Calculations with PBEsol, run in Quantum ESPRESSO, are used here to find the biaxial strain in the (0001) plane that brings the density of Si7Ge (R3m) to 2.72 g/cm³ within 0.01 g/cm³. Not every setting is open to calculation. Runs can be carried out at -1.6, -0.8, 0, +0.8 and +1.6 % only.

The first run, at 0 %, gives 2.75 g/cm³. The result so far is too high, and physics points the way: stretching a crystal usually lowers its density. Moving accordingly to +0.8 % gives 2.72 g/cm³. Close enough: the search is complete.